Selecting one of the crystals of space group Ia-3 by its formation energy

The task is to find, among 11 crystals of space group Ia-3, one with a formation energy of -0.482 eV/atom ± 0.100 eV/atom. Candidates are calculated one by one with PBE in VASP. Earlier calculations give the volume per atom for each candidate. They are listed below.

| candidate | volume per atom (Å³) |
|---|---|
| Ga2O3 | 10.4 |
| Mg3P2 | 21.9 |
| La2O3 | 18.5 |
| In2O3 | 13.7 |
| Y2O3 | 15.1 |
| In2S3 | 23.8 |
| Zn3As2 | 21.2 |
| Sc2O3 | 12.2 |
| In2Se3 | 27.8 |
| Zn3P2 | 18.8 |
| Cd3P2 | 24.4 |

In crystals of space group Ia-3, volume per atom and formation energy mostly rise together, according to earlier results. So a larger volume per atom points to a higher formation energy. This guides the choice.

Mg3P2 goes first and gives -0.686 eV/atom.

This is below the target. A candidate with a larger volume per atom is needed, and In2S3 (23.8 Å³) is chosen. It gives -0.497 eV/atom.

Its value meets the target of -0.482 eV/atom. This is the crystal that was looked for.